The question here is at which biaxial strain in the (100) plane the volume per atom of ZnCd2Se2S (Cm) reaches 25.334 Å³, within 0.040 Å³. We answer it with r2SCAN calculations in VASP. Keep in mind that runs are possible only at -2, -1, 0, +1 and +2 %, and at no other setting.

First we try 0 %. The result is 25.571 Å³. The value so far is too high. We know that stretching a crystal usually gives it more volume, so the next setting should be on the side this points to. That is −2 %, and it gives 25.126 Å³.

From the last two runs, a linear estimate says about −1.1 %. We go to −1 %, as close as we can get, and the result is 25.353 Å³. That falls within the tolerance, so we are done.